Among 8 crystals that contain yttrium, one with a mean nearest-neighbour distance of 2.4450 Å to within 0.0200 Å is sought. Candidates are calculated one after another, using PET-OMat-S+D3(BJ) in UPET. Known values of the mean atomic mass are available for all candidates and are given in the following table.

```
candidate	mean atomic mass (u)
Y3Sc2InN6 (P3m1)	46.3
YCl3 (C2/m)	48.8
YScO3 (P3m1)	36.4
Y2Sc3N5 (R-3m)	38.3
YTaBr8 (P2)	90.9
YN (rock salt)	51.5
Y4Sb2S3 (P-43m)	77.3
Y3Al3Sb2N8 (Pm)	44.0
```

The selection relies on a trend seen in earlier results for crystals that contain yttrium: a higher mean atomic mass mostly accompanies a larger mean nearest-neighbour distance. The search begins with Y4Sb2S3, which gives 2.8056 Å. This is above the target, so a crystal with a lower mean atomic mass is taken next: YN, with a mean atomic mass of 51.5 u. It gives 2.4325 Å. This lies within the tolerance, which identifies this crystal as the one sought.